The task is to pick, from 16 crystals that contain aluminium, a crystal whose minimum optical phonon frequency is 176.04 cm⁻¹, within 9.00 cm⁻¹. The minimum optical phonon frequency is computed with PET-OMAD-S in UPET 0.3.1, one candidate after another.

For each candidate we already have the bulk modulus from earlier calculations:

```
candidate           bulk modulus (GPa)
AlB3N4 (P-43m)                  303.56
AlGa2In3As6 (Cm)                 58.21
LiAl (Fd-3m)                     46.98
Al5GaN6 (P4/mmm)                254.78
Ti2AlRu (P4/mmm)                147.46
MgAl2GeC (P3m1)                  89.47
Al2CdAg5 (Pmm2)                 102.80
Al4Ga4SbAs7 (Pm)                 63.05
Al2GaSbAs2 (Cm)                  59.34
BaMgAl3 (I-4m2)                  45.28
NbAlC2 (P-6m2)                  218.54
Al2In3As5 (Imm2)                 57.99
Al2CdPt (P-3m1)                  58.02
InAlSb2 (P3m1)                   46.08
TaAl7Rh3W (P312)                159.00
AlAgHg2Se4 (I-42m)               54.10
```

For crystals that contain aluminium, earlier results show that those with a higher bulk modulus mostly have a higher minimum optical phonon frequency. That helps decide which candidate to try next. First up is BaMgAl3, and its minimum optical phonon frequency is 108.35 cm⁻¹. The value is below the target. A crystal with a higher bulk modulus is needed, so I took MgAl2GeC (bulk modulus of 89.47 GPa), and it gives 170.24 cm⁻¹. This crystal matches the target within tolerance, which ends the search.